Using r2SCAN+D3(BJ) in the unnamed code, candidates among 12 crystals of space group P-3m1 are calculated one by one until one has a bulk modulus within 5.00 GPa of 154.57 GPa. Earlier calculations give the following values of volume per atom for the candidates.

```json
[
  {"candidate": "NbTeSe", "volume per atom (Å³)": 24.5},
  {"candidate": "ScGaAu2O4", "volume per atom (Å³)": 12.8},
  {"candidate": "PtTeSe", "volume per atom (Å³)": 22.5},
  {"candidate": "LuInCu2O4", "volume per atom (Å³)": 13.9},
  {"candidate": "GaInCu2O4", "volume per atom (Å³)": 12.1},
  {"candidate": "ZrTeSe", "volume per atom (Å³)": 28.1},
  {"candidate": "AlInCu2O4", "volume per atom (Å³)": 11.6},
  {"candidate": "ScGaAu2Se4", "volume per atom (Å³)": 24.3},
  {"candidate": "ScInCu2O4", "volume per atom (Å³)": 13.0},
  {"candidate": "YI", "volume per atom (Å³)": 35.5},
  {"candidate": "ScGaAu2S4", "volume per atom (Å³)": 21.0},
  {"candidate": "Y2O3", "volume per atom (Å³)": 13.4}
]
```

Guide for the choice: in earlier results for crystals of space group P-3m1, the bulk modulus is mostly lower where the volume per atom is larger.

The first candidate is ZrTeSe, with a bulk modulus of 29.99 GPa. Too low. Next is AlInCu2O4, chosen for its smaller volume per atom of 11.6 Å³, and it gives 161.17 GPa. A straight line through the last two results puts the target at a volume per atom of about 12.4 Å³. Of the crystals left, GaInCu2O4 comes nearest (12.1 Å³) and gives 156.00 GPa. Since this result meets the target within the tolerance, this crystal is the answer.